Using PET-MAD-S 1.6 in UPET 0.3.1, we look for the biaxial strain in the (0001) plane at which Zr3Hf2CN4 (R-3m) reaches a volume per atom of 12.062 Å³, allowing a deviation of 0.010 Å³. We cannot choose the setting freely, because runs are possible only at -1, -0.5, 0, +0.5 and +1 %.

The search begins at 0 %, where the value is 12.133 Å³.

Our current result is too high. We know from physics that stretching a crystal usually gives it more volume. This points to -1 % as the next setting, and the calculation gives 11.984 Å³.

From a straight line through the two latest points, the target should lie near -0.48 %. The closest setting available, -0.5 %, yields 12.058 Å³.

The result therefore meets the target of 12.062 Å³ within the tolerance, and we end the search.